To find the pressure at which SiO2 (P3_121) has a mean nearest-neighbour distance of 1.6229 Å (within 0.0005 Å), I ran PBE calculations in Quantum ESPRESSO. Calculations can only be done at 0, 3, 6 and 9 GPa.

The first run, at 0 GPa, gives 1.6262 Å.

So far the value is too high. The next setting follows from the fact that pressure usually brings the atoms closer together, which points to 6 GPa. Its result is 1.6194 Å.

The straight line through the two most recent points crosses the target at about 2.9 GPa. Running at 3 GPa, the nearest option, gives 1.6228 Å.

With this result inside the tolerance, the search is complete after three runs.